**The Grüneisen parameter of crystals that contain boron and the search for a target value**

This section describes a search among 12 crystals that contain boron for a Grüneisen parameter of 0.929, allowing 0.030. Candidates are calculated one at a time with PBEsol in VASP. As a starting point, earlier calculations supply the bulk modulus of each candidate, summarised below.

| candidate | structure | bulk modulus (GPa) |
|---|---|---|
| B2PN | P-4m2 | 232 |
| Y3ScB8 | P6/mmm | 178 |
| BPS4 | I-4 | 39 |
| BaB6 | Pm-3m | 151 |
| Al3BSb4 | P-4m2 | 61 |
| WB | I4_1/amd | 362 |
| BPSe4 | I-4 | 30 |
| ZrHfB2 | P4/mmm | 177 |
| AlBAs2 | R3m | 90 |
| Al5BN6 | P31m | 222 |
| AlB3N4 | Cm | 308 |
| ScHf3B8 | P6/mmm | 250 |

Among crystals that contain boron, a higher bulk modulus mostly goes with a larger Grüneisen parameter, as earlier results show. This tells us which candidates to try first.

The first candidate is Al5BN6. Its Grüneisen parameter is 0.787. This is too low, so the next candidate should have a higher bulk modulus. We take ScHf3B8, with a bulk modulus of 250 GPa, and obtain 1.333. A linear estimate based on the last two points places the target at a bulk modulus of roughly 229 GPa. We therefore calculate B2PN, whose bulk modulus of 232 GPa is closest, and obtain 0.952. This value lies within the tolerance of the target, so this crystal is the one we were looking for.